# Finding the biaxial strain in the (0001) plane that gives HfSeS (P3m1) the wanted band gap

We want to find the biaxial strain in the (0001) plane at which HfSeS (P3m1) has a band gap of 0.686 eV, give or take 0.009 eV. To find it, we run PBE+D3(BJ) in VASP. Runs exist for 0, +0.5, +1 and +1.5 %. Those are the only settings we can pick from.

So first we try +0.5 %. That gives 0.614 eV.

We're below the target, and from one run we can't see which way to go. The next run, at +1 %, gives 0.687 eV. So the result falls within the tolerance, and the search is finished after two runs.